The task is to find the pressure at which the minimum direct gap of AgInTe2 (I-42d) reaches 1.400 eV, to within 0.005 eV. Calculations with HISS in the unnamed plane-wave code are used to answer it. Only the settings 0, 0.5, 1, 1.5 and 2 GPa are available for calculation.

The first run, at 0 GPa, gives 1.387 eV. Because the first setting was at the edge of the range and its value was too low, the remaining settings all lie in one direction. 1 GPa follows and returns 1.440 eV.

The results at 0 GPa and 1 GPa straddle the target. A run at 0.5 GPa, in between, gives 1.414 eV. Neither 0 GPa nor 0.5 GPa gives a result within tolerance, although the target of 1.400 eV lies between them and no setting sits between the two. The closer of the pair is 0 GPa, with 1.387 eV. Interpolating linearly gives an estimate of about 0.24 GPa.